The question is at which share of Sn replaced by Pb the shear modulus of Si4Ge3Sn4C5 (Pm) reaches 27.01 GPa, within 0.50 GPa. This is answered by calculations with MACE-MPA-0 in MACE. Calculations can be carried out at 25, 50, 75 and 100 % only.

At 25 %, a value of 33.08 GPa is obtained. 50 % was taken next, giving 29.13 GPa. This follows because the first run, made at an extreme setting, was too high, so only settings on one side were left. The linear estimate based on the last two points is about 63 %. Since 75 % is the nearest setting that can be used, it was run next and yields 27.04 GPa. The run at 75 % gives 27.04 GPa, which is within the tolerance. The search is therefore complete after three runs.

The runs are summarized in the following table, in chronological order.

```
share replaced (%)  shear modulus (GPa)
25                                33.08
50                                29.13
75                                27.04
```